## Finding the thickness of a film with (110) faces that gives CdSe (zinc blende) a chosen electron affinity

This section records a search for the thickness of a film with (110) faces at which the electron affinity of CdSe (zinc blende) equals 3.97 eV to within 0.02 eV. All runs used PBE0@PBE in GPAW. For the structures I relied on a prior relaxation with PBEsol. The answer has to come from runs at 6.5, 8.6, 10.8 and 12.9 Å, as I cannot run at any other setting.

At 6.5 Å, the first run gives 3.53 eV. At the extreme setting used first, the result was too low. I therefore turned to the remaining side and ran 10.8 Å, which gives 3.84 eV.

That was the right direction, but not far enough. The next run, at 12.9 Å, gives 3.97 eV. With this result the search is finished, after three runs in total.

The table below records every run, in the order in which I performed them.

<table>
<tr><th>thickness (Å)</th><th>electron affinity (eV)</th></tr>
<tr><td>6.5</td><td>3.53</td></tr>
<tr><td>10.8</td><td>3.84</td></tr>
<tr><td>12.9</td><td>3.97</td></tr>
</table>